# Which of the crystals that contain bromine has the wanted band gap

This search goes through 10 crystals that contain bromine to find one with a band gap of 1.35 eV within 0.20 eV. Candidates are calculated one by one using PBEsol in VASP.

Earlier calculations give the formation energy for each of the candidates, as listed below.

| candidate | structure | formation energy (eV/atom) |
|---|---|---|
| Ag3Br2Cl | P-6m2 | -0.3665 |
| CsRbZrI3Br3 | C2 | -1.6181 |
| Ni2AsBr | P-4m2 | -0.0127 |
| KSnI2Br | P4/mmm | -1.0891 |
| Ca10As5Br4Cl | R-3m | -1.6275 |
| Rb2Sn2BrCl5 | Cmmm | -1.4064 |
| KBr | rock salt | -1.8507 |
| LiH2BrO | Cmcm | -1.3678 |
| RbBr2F | P4/mmm | -1.4749 |
| CsLi3Br4 | Pm-3m | -1.4308 |

For crystals that contain bromine, earlier results suggest that the formation energy and the band gap move in opposite directions: a higher formation energy mostly means a smaller band gap. The choice of candidate follows this rule. Our first candidate, CsRbZrI3Br3, gives a band gap of 1.81 eV. That is too high, so we move to a crystal with a higher formation energy: RbBr2F, at -1.4749 eV/atom. It gives 1.45 eV. Its value is close enough to 1.35 eV, which makes it the crystal we wanted. The search took two runs.